Which of 10 crystals that contain nickel has a longitudinal speed of sound of 4.4 km/s, to within 0.1 km/s? The longitudinal speed of sound is calculated for one candidate after another with SevenNet-0 in SevenNet. Each candidate's volume per atom, taken from earlier calculations, appears in the following table.

```
candidate      structure  volume per atom (Å³)
NiPtIr2Si4            Pm                14.288
CoNiW2              Pmmm                13.297
ThNi2        cubic Laves                16.294
Ga2Ni2Sn          P4/mbm                15.002
Co2Ni2Si3Ge           Pm                12.322
Ni2Ru3            P4/mmm                12.773
NiPtRu2Si4            Pm                13.780
Ni8Si7Ge              Pm                12.368
Ni2Pt2SiGe3           Pm                14.903
NiCu7Ag2Pt2         Pmmm                13.334
```

For crystals that contain nickel, earlier results indicate that longitudinal speed of sound mostly falls where volume per atom is larger. The search uses this to pick candidates.

The search begins with Co2Ni2Si3Ge, which gives 5.9 km/s. Since the result is above the target, NiPtIr2Si4 is chosen next for its larger volume per atom of 14.288 Å³. Its result is 4.4 km/s. This crystal is the one that was looked for, and the search ends here.